# Finding among crystals that contain strontium a crystal with a given maximum zone-centre phonon frequency without LO shift

The target is a maximum zone-centre phonon frequency without LO shift of 121.16 cm⁻¹, within 20.00 cm⁻¹, and the candidates are 14 crystals that contain strontium. Calculations with PBE in VASP are run for one candidate after another. Earlier calculations provide the volume per atom for every candidate, as shown in the following table.

<table>
<tr><th>candidate</th><th>structure</th><th>volume per atom (Å³)</th></tr>
<tr><td>Sr4N2O</td><td>I4/mmm</td><td>22.004</td></tr>
<tr><td>SrZn2Si2</td><td>Imm2</td><td>19.584</td></tr>
<tr><td>SrCd2Sb2</td><td>P-3m1</td><td>31.426</td></tr>
<tr><td>SrZnSi3</td><td>I4mm</td><td>19.639</td></tr>
<tr><td>Sr2HfTiO6</td><td>Amm2</td><td>13.422</td></tr>
<tr><td>Sr2ZrSnO6</td><td>I4/m</td><td>13.981</td></tr>
<tr><td>SrHfO3</td><td>R3m</td><td>14.182</td></tr>
<tr><td>Sr2HfTiO6</td><td>I4/m</td><td>13.055</td></tr>
<tr><td>Sr2SO</td><td>R-3m</td><td>22.370</td></tr>
<tr><td>SrTiO3</td><td>I4/mcm</td><td>12.227</td></tr>
<tr><td>SrP2</td><td>I4/mmm</td><td>25.440</td></tr>
<tr><td>BaSrF4</td><td>R-3m</td><td>18.729</td></tr>
<tr><td>SrHgPCl</td><td>Pmm2</td><td>29.454</td></tr>
<tr><td>Sr2HfSnO6</td><td>I4/m</td><td>13.818</td></tr>
</table>

For crystals that contain strontium, earlier results indicate that the maximum zone-centre phonon frequency without LO shift is mostly lower where the volume per atom is larger. The search uses this to decide which candidate to try.

1. The first crystal to be calculated is SrZnSi3, and the result is 332.22 cm⁻¹.
2. The result is above the target. The search therefore moves to a crystal with a larger volume per atom, SrP2 (25.440 Å³), which gives 584.43 cm⁻¹.
3. The result for SrP2 moved away from the target, against the rule of thumb, so the volume per atom is not all that decides the outcome. The search continues. To bring the value down, the next candidate should have a larger volume per atom. The choice is SrCd2Sb2, at 31.426 Å³, which gives 129.39 cm⁻¹.

This value matches 121.16 cm⁻¹ within the tolerance, so this crystal is the one that was looked for.